Crystals that contain tin with a target effective electron mass: a computational search

A crystal with an effective electron mass of 0.96 mₑ within 0.01 mₑ is sought among 9 crystals that contain tin. The calculations, performed one candidate at a time, employ RPBE in GPAW. Prior to these calculations, all structures had been relaxed using PBE. Previously calculated values of the band gap are available for all candidates and are reported in the table that follows.

```
candidate   structure  band gap (eV)
SnSiO4             C2           2.58
Si5GeSnC5          R3           1.63
Si3SnO8            C2           3.54
Si2GeSnO8        Pmmm           1.60
GeSnO3           Amm2           1.09
SiSnC2         P6_3mc           1.59
Mg2SiSnO6          R3           3.51
SiGe2SnO8         P-1           1.43
BaSrTiSnO6       Pmm2           2.51
```

The choice of the next candidate is informed by earlier results for crystals that contain tin, in which the effective electron mass tends to be larger where the band gap is larger.

We begin with Si2GeSnO8, for which the effective electron mass comes out as 0.28 mₑ. The value lies below the target. The next candidate, Si3SnO8, has a larger band gap of 3.54 eV and gives 0.96 mₑ. This identifies the crystal sought, and no further candidates need to be examined.